**Finding a crystal with a set elastic constant C13 among crystals of space group P-4m2**

Which of 12 crystals of space group P-4m2 had an elastic constant C13 of 51.3 GPa, within 1.0 GPa? We calculated one candidate after another with PBEsol in VASP. The table below lists the mean nearest-neighbour distance of each candidate from earlier calculations.

<table>
<tr><th>candidate</th><th>mean nearest-neighbour distance (Å)</th></tr>
<tr><td>NaIn3Sb2Te2</td><td>2.8447</td></tr>
<tr><td>Si7Ge</td><td>2.3600</td></tr>
<tr><td>CdZnS2</td><td>2.3823</td></tr>
<tr><td>In3CuP2Te2</td><td>2.5546</td></tr>
<tr><td>HgCdSe2</td><td>2.6446</td></tr>
<tr><td>HgCdTe2</td><td>2.8153</td></tr>
<tr><td>Zn3CdSe4</td><td>2.4699</td></tr>
<tr><td>Si7Ge8Sn</td><td>2.4170</td></tr>
<tr><td>TlCuTe2</td><td>2.6407</td></tr>
<tr><td>ZrTiCo2Bi2</td><td>2.6130</td></tr>
<tr><td>Cd4Te3Se</td><td>2.7531</td></tr>
<tr><td>In2BiAs</td><td>2.7317</td></tr>
</table>

In earlier results for crystals of space group P-4m2, the elastic constant C13 was mostly lower when the mean nearest-neighbour distance was larger. The candidates were chosen with this in mind.

We started with TlCuTe2, which gave 39.1 GPa.

The value fell short of the target, so we moved to a smaller mean nearest-neighbour distance and took In3CuP2Te2 (2.5546 Å), which gave 46.8 GPa.

From a straight line through the two latest results, the target lay near a mean nearest-neighbour distance of 2.5043 Å. We took Zn3CdSe4, at 2.4699 Å, and obtained 52.0 GPa.

With this result the crystal was identified, and the search was complete.